### Determination of the share of Sn replaced by Ge that yields a prescribed volume per atom in ZnSn3O4 (Pmm2)

At which share of Sn replaced by Ge does the volume per atom of ZnSn3O4 (Pmm2) come to 16.5 Å³, within 0.1 Å³? This is determined below with rVV10 in the unnamed code. The settings considered here are restricted to 0, 33.3, 66.7 and 100 %.

A first calculation at 100 % gives 15.6 Å³. The first calculation used the setting at one end of the range and gave a value below the target. The search was accordingly restricted to the remaining side, where 33.3 % yielded 17.5 Å³. From a straight line through the two most recent results, the target is expected at about 68 %. The run is made at 66.7 %, the nearest available setting, and gives 16.5 Å³. With this value, the target of 16.5 Å³ is met within the tolerance, so the search was ended after three runs.